Calculations with PBEsol in VASP were used to find at which biaxial strain in the (001) plane the minimum direct gap of Ba2HfTiO6 (P4mm) came to 2.632 eV, within 0.008 eV. The calculations could be set up only at the following settings: -3.6, -2.4, -1.2 and 0 %.

The first calculation was done at 0 % and gave 2.477 eV. Because the first run had already used an extreme setting and its value was too low, the search could only move in one direction. The next run used -1.2 %, which gave 2.526 eV. A straight line through the last two runs reached the target at about -3.8 %. The nearest available setting was -3.6 %, which gave 2.628 eV. This met the target within the tolerance. In all, three runs were made.